Which strain along [111] under uniaxial stress brings the density of HfC (zinc blende) to 10.07 g/cm³, within 0.01 g/cm³? The answer is sought with rev-vdW-DF2 in CP2K. Calculations are available only at the following settings: -1.2, 0, +1.2 and +2.4 %.

A first calculation at 0 % yields 10.15 g/cm³.

So far the result is too high. It is known that stretching a crystal usually lowers its density. The search therefore continues with +2.4 % and obtains 10.07 g/cm³. With this value inside the tolerance, no further runs are needed.